### Finding the share of S replaced by N that gives ScS (rock salt) a target volume per atom

The volume per atom of ScS (rock salt) should come to 17.2 Å³, within 0.3 Å³. I search over the share of S replaced by N, with PBEsol in CP2K 2026.2. Only 0, 33.3, 66.7 and 100 % can be computed, so I stay with those.

At 100 % the result is 11.2 Å³.

Since the first run sat at an extreme setting and gave too low a value, only one direction is left to search. The next run used 33.3 %. It gave 15.1 Å³.

Still short of the target. I move further, to 0 %: 17.1 Å³.

That meets the target of 17.2 Å³, and I end the search.